### Which biaxial strain in the (001) plane gives Ga4AsP3 (P-4m2) the density we want

The question here is at which biaxial strain in the (001) plane the density of Ga4AsP3 (P-4m2) reaches 4.628 g/cm³, within 0.006 g/cm³. We answer it with LDA calculations in VASP 6.6.1. The available settings are -2.4, -1.6, -0.8 and 0 %, and no others can be run.

The first result, at 0 %, is 4.587 g/cm³.

Running −0.8 % next gives 4.627 g/cm³. The choice of side comes from the fact that stretching a crystal usually lowers its density, and the value before it was too low. This falls inside the tolerance, so the search is finished.